Which of the crystals of space group P3m1 has the wanted volume per atom

Which of 10 crystals of space group P3m1 has a volume per atom of 16.06 Å³, within 0.40 Å³? The volume per atom is calculated with GFN1-xTB in tblite, one candidate at a time. The table lists the mean atomic mass of each candidate, which is already known.

```
candidate	mean atomic mass (u)
Ga4SbN3	55.3
SiGe4C3	44.3
Ge7SnC4	56.3
NbWMo2S8	60.4
Ga4As3P	66.8
Ga4SbAs3	78.2
Ge15Sn	75.5
Ga5BAs6	67.4
Si2Ge3C	47.7
Si3GeC4	25.6
```

Among crystals of space group P3m1, a higher mean atomic mass has mostly gone with a larger volume per atom in earlier results. The search uses this as a guide.

The first candidate is Ge7SnC4, with a volume per atom of 16.48 Å³. Too high. Next comes Ga4SbN3, whose mean atomic mass is lower at 55.3 u, and it gives 15.96 Å³. With the target of 16.06 Å³ met within the tolerance, this crystal is the one that was looked for.